The biaxial strain in the (11-20) plane is varied until the density of CsClO3 (R3m) lies within 0.01 g/cm³ of 3.37 g/cm³. The density is obtained with PBE in VASP. Only the settings -1.5, -0.75, 0, +0.75 and +1.5 % are available for calculation.

The search starts at 0 %, which gives 3.33 g/cm³. The search has so far given a value that is too low. We used the fact that stretching a crystal usually lowers its density to choose the next setting. That setting is -0.75 %. The result is 3.37 g/cm³. The deviation from 3.37 g/cm³ is within the tolerance. In total, the search took two runs.